### Elastic constant C44 among crystals with the Heusler structure that contain tin

The question was which of 11 crystals with the Heusler structure that contain tin had an elastic constant C44 of 47.5 GPa, within 3.0 GPa. The elastic constant C44 was calculated for one candidate at a time with MACE-MPA-0 in MACE 0.3.16.

The following table lists the mean nearest-neighbour distance of every candidate, as obtained in earlier calculations.

```
candidate,mean nearest-neighbour distance (Å)
Ni2RuSn,2.623
FeRu2Sn,2.703
Ag2AuSn,2.940
CoRu2Sn,2.668
CuRu2Sn,2.691
MnNi2Sn,2.627
NiAg2Sn,2.818
Li2LaSn,3.032
MnRu2Sn,2.706
CuAg2Sn,2.856
LiPdSn2,2.951
```

In earlier results for crystals with the Heusler structure that contain tin, those with a larger mean nearest-neighbour distance tended to have a lower elastic constant C44. Candidates were chosen with this in mind.

The first candidate was Ag2AuSn, whose elastic constant C44 came out as 27.0 GPa.

Since the value fell short of the target, the next candidate was NiAg2Sn, with a smaller mean nearest-neighbour distance of 2.818 Å. Its result was 46.2 GPa.

This was the crystal sought, and the search ended after two runs.